We want to find the pressure at which Al12NiAgRh2 (I4/mmm) has a volume per atom of 14.48 Å³, allowing a tolerance of 0.04 Å³. The calculations use PBEsol in VASP 6.6.1. We were able to run the calculations at 0, 2, 4, 6 and 8 GPa, and at no other settings.

A first calculation at 0 GPa gives a value of 14.99 Å³.

With the value too high, the choice of the next setting follows from the fact that pressure lowers the volume per atom. Accordingly, 4 GPa is tried next, and it yields 14.51 Å³. The result is close enough to the target of 14.48 Å³, and the search stops after two runs.